The aim is to find the strain along [1-100] under uniaxial stress at which the density of GaN (wurtzite) reaches 6.12 g/cm³, within 0.01 g/cm³. Calculations with LDA in GPAW 26.7.0 are used to answer this. The choice is limited to -3, -1.5, 0, +1.5 and +3 %, because runs were possible only at these settings.

The search begins at 0 %, and the result there is 6.04 g/cm³. Up to this point the value was too low. It is known that stretching a crystal usually lowers its density, so the search moved to −3 % and obtained 6.12 g/cm³. The result lies close enough to 6.12 g/cm³ to count as a match, and the search stopped here.